Among 8 films that contain tin, the one sought has a work function of 4.365 eV, allowing 0.020 eV. Its work function is obtained candidate by candidate with PBE in VASP.

Each candidate's mean nearest-neighbour distance, taken from earlier calculations, is shown in the following table.

```
candidate           crystal structure                     film  mean nearest-neighbour distance (Å)
Ni3Sn2Sb2(001)                   C2/m                   15.5 Å                                 2.57
Mn2FeSn(100)                     Ama2                    4.3 Å                                 2.56
LuAuSn(110)              half-Heusler                   11.8 Å                                 2.86
InAuSn(110)                      I4mm                   11.6 Å                                 2.83
InNiAuSn(11-20)                  P3m1                    8.4 Å                                 2.60
Au2Pd2Sn3Sb(10-10)                  –  15 Å, Sb at the surface                                 2.75
Na2AgSn(10-10)               P6_3/mmc                   12.6 Å                                 2.97
CeY2Sn9(111)                        –    8 Å, Y at the surface                                 3.25
```

Within films that contain tin, earlier results link a larger mean nearest-neighbour distance to a smaller work function in most cases, which guides the choice of candidates.

The first candidate is Ni3Sn2Sb2(001), with a work function of 4.157 eV. With the result too low, Mn2FeSn(100) is chosen for its smaller mean nearest-neighbour distance of 2.56 Å. It returns 4.356 eV. Here the crystal that was looked for is found, and no further candidates are needed.